Selecting from crystals of space group P-3m1 by density

Among 14 crystals of space group P-3m1, which one has a density of 8.43 g/cm³ (within 0.20 g/cm³)? We compute candidates singly with PET-OMat-S in UPET. The mean atomic mass is known beforehand for every candidate, as the table shows.

```json
[
  {"candidate": "TiNb2MoN4", "mean atomic mass (u)": 48.21},
  {"candidate": "Cd2SnS3", "mean atomic mass (u)": 73.28},
  {"candidate": "MgPb2S3", "mean atomic mass (u)": 89.15},
  {"candidate": "TiV2Fe3", "mean atomic mass (u)": 52.88},
  {"candidate": "HgPt2Te3", "mean atomic mass (u)": 162.26},
  {"candidate": "MnCoTe2", "mean atomic mass (u)": 92.27},
  {"candidate": "ZnFeTe2", "mean atomic mass (u)": 94.11},
  {"candidate": "CrMoN2", "mean atomic mass (u)": 43.99},
  {"candidate": "HgPb2Se3", "mean atomic mass (u)": 141.98},
  {"candidate": "YScMn2O6", "mean atomic mass (u)": 33.97},
  {"candidate": "NiPt2Si6", "mean atomic mass (u)": 68.60},
  {"candidate": "AlCo3", "mean atomic mass (u)": 50.95},
  {"candidate": "Rb2PtF6", "mean atomic mass (u)": 53.33},
  {"candidate": "Ni2Bi3", "mean atomic mass (u)": 148.87}
]
```

Earlier results for crystals of space group P-3m1 show that those with a higher mean atomic mass mostly have a higher density. We use this to guide the choice. The search begins with TiNb2MoN4 and obtains 7.59 g/cm³. That is too low, so we take a crystal with a higher mean atomic mass: Cd2SnS3, with 73.28 u. It gives 5.47 g/cm³. With Cd2SnS3, the value moves the wrong way, which shows that the mean atomic mass is not the only factor. We keep searching. Since the value is too low, we choose Ni2Bi3, with a higher mean atomic mass of 148.87 u, and obtain 10.70 g/cm³. Too high, so we turn to a lower mean atomic mass and pick ZnFeTe2 (94.11 u). The result is 7.74 g/cm³. We need a higher mean atomic mass and take HgPb2Se3, with 141.98 u. It returns 8.41 g/cm³. The result satisfies the target 8.43 g/cm³, so the search ends here. It takes five runs.